Runs with PBE in Quantum ESPRESSO were made to find the share of Ca replaced by Sr at which Ca (fcc) had a volume per atom of 42.061 Å³, within 0.600 Å³. The set of settings at which runs could be made was restricted to 0, 25, 50, 75 and 100 %.

The first run, at 100 %, gave 54.732 Å³. A value that was too high came from the first run, which had used the setting at the end of the range. The search therefore continued with 50 % on the only side left, and this run gave 48.269 Å³. From the last two runs, a linear estimate placed the target near 2 %. The nearest available setting, 0 %, gave 42.185 Å³. The result lay close enough to the target of 42.061 Å³, so the search stopped here.